Finding the pressure that gives WMoTe2S2 (P-6m2) a wanted volume per atom

At what pressure does WMoTe2S2 (P-6m2) have a volume per atom of 21.5 Å³, to within 0.1 Å³? I find out with calculations in VASP 6.6.1, using r2SCAN+rVV10. Calculations can be done at 0, 2, 4 and 6 GPa and at no other settings.

At 4 GPa the result is 20.1 Å³.

With the value too low at this point, I use the fact that pressure lowers the volume per atom. Accordingly I run 0 GPa next, which gives 21.6 Å³.

The result falls inside the tolerance, and I stop the search at this point.

By interpolating between the runs I estimate that exactly 21.5 Å³ is reached at about 0.27 GPa.